Finding the share of Mg replaced by Hf that gives MgB2 (P6/mmm) a target volume per atom

Runs with PBEsol in GPAW 26.7.0 are to find the share of Mg replaced by Hf at which the volume per atom of MgB2 (P6/mmm) is 9.494 Å³, within 0.020 Å³. Runs are possible only at 0, 33.3, 66.7 and 100 %.

First run at 33.3 %: 9.625 Å³. The value is above target. One run does not show which way to go, so 0 % is tried next, giving 9.482 Å³. This is within tolerance, and the search ends after two runs.